This brief seeks the biaxial strain in the (001) plane that brings the mean nearest-neighbour distance of MgZnSnO4 (Imma) to 2.035 Å within 0.001 Å, using PBEsol in VASP 6.6.1. No settings other than 0, +1, +2 and +3 % are available for calculation.

A first run at +1 % yields 2.029 Å. Because stretching a crystal usually moves its atoms apart, a value that is too low points towards +3 %. That setting yields 2.039 Å. Drawing a straight line through the last two results gives about +2.2 %, so the next run is at +2 %, the nearest setting. It gives 2.036 Å. This meets the target: 2.036 Å at +2 %, after three runs.